For MgZn3O4 (P3m1), the density depends on biaxial strain in the (0001) plane. Which value gives 4.71 g/cm³, within 0.01 g/cm³? PBE calculations in VASP decide. We may pick from -3, -1.5, 0, +1.5 and +3 %. No other setting can be run.

The search begins at 0 %, with a result of 4.78 g/cm³.

Our value is too high. Because stretching a crystal usually lowers its density, the search moves toward +1.5 %. That run gives 4.71 g/cm³. This is within the tolerance. The search ends.